Task: among 9 films with (010) faces that contain silicon, find one with a work function of 4.519 eV, within 0.020 eV. Each candidate is calculated separately with PBE in the unnamed code. Earlier calculations give the mean nearest-neighbour distance of each candidate, listed in the table below.

| candidate | crystal structure | film | mean nearest-neighbour distance (Å) |
|---|---|---|---|
| BaCaZr2Si4(010) | – | 8 Å, Ba at the surface | 2.6695 |
| Si3Ge4Sn2C(010) | Imm2 | 6.0 Å | 2.3716 |
| NiPtSi2(010) | Pmc2_1 | 11.7 Å | 2.3347 |
| ZrHf2TaSi4(010) | – | 11 Å, Ta at the surface | 2.5585 |
| Zr3PtRuW2Si2(010) | – | 12 Å, Pt at the surface | 2.5949 |
| Pd2SiGe(010) | Pmc2_1 | 12.5 Å | 2.4621 |
| W2Si3Ge(010) | Amm2 | 11.5 Å | 2.5586 |
| HfVSi4(010) | Amm2 | 3.6 Å | 2.4531 |
| TiPtSi(010) | Pnma | 5.7 Å | 2.4627 |

In earlier results for films with (010) faces that contain silicon, crystals with a larger mean nearest-neighbour distance mostly show a smaller work function. That is the rule used here to select candidates.

1. The search begins with BaCaZr2Si4(010), whose work function is 2.842 eV.
2. The result is too low, so the search moves to a smaller mean nearest-neighbour distance. For NiPtSi2(010), with 2.3347 Å, the value is 4.697 eV.
3. Next, a linear estimate from the last two results gives a mean nearest-neighbour distance of about 2.3668 Å, so Si3Ge4Sn2C(010) (2.3716 Å) is calculated. It gives 4.751 eV.
4. The result for Si3Ge4Sn2C(010) moved away from the target, against the rule of thumb, so mean nearest-neighbour distance is not all that counts. The search goes on. With the value above the target, HfVSi4(010) is chosen for its larger mean nearest-neighbour distance of 2.4531 Å. It yields 4.525 eV.

That is within the tolerance, so this crystal is the answer, found after four runs.